The search covered 10 crystals of space group P3m1, and the aim was a minimum direct gap of 2.37 eV, within 0.06 eV. The minimum direct gap was obtained for each candidate in turn with PW91 in ABINIT. The calculations started from structures that had already been relaxed with PBEsol. For every candidate, the mean atomic mass had been known beforehand. The values are given below.

\begin{tabular}{lr}
\hline
candidate & mean atomic mass (u) \\
\hline
ScAlInN3 & 38 \\
Si5SnC6 & 28 \\
MgPb2SeS2 & 97 \\
ScAl2N3 & 23 \\
YScInN3 & 48 \\
ScIn2N3 & 53 \\
Zn2SeS & 60 \\
ScGaInN3 & 45 \\
ScGa2N3 & 38 \\
GaAl3As4 & 56 \\
\hline
\end{tabular}

Among crystals of space group P3m1, a higher mean atomic mass had mostly gone with a smaller minimum direct gap in earlier results. The choice of candidates followed this trend.

1. The first crystal calculated was ScAlInN3. Its minimum direct gap came out at 2.30 eV.
2. This was too low, so a crystal with a lower mean atomic mass was taken next: Si5SnC6, whose mean atomic mass was 28 u. It gave 2.40 eV.

This crystal matched the target, and the search was complete after two runs.